Using VASP with r2SCAN, we search for the strain along [111] under uniaxial stress that brings the mean nearest-neighbour distance of InAg3 (Cu3Au type) to 2.9614 Å within 0.0010 Å. The accessible settings are restricted to 0, +1.2, +2.4 and +3.6 %.

We begin at +2.4 % and obtain 2.9427 Å. The result lies below the target. To find the direction, we calculate at +3.6 % and obtain 2.9334 Å.

A linear estimate from the last two runs points to about 0.0 %. We run the nearest setting, 0 %, and obtain 2.9609 Å. This is within tolerance of the target, and no further runs are needed.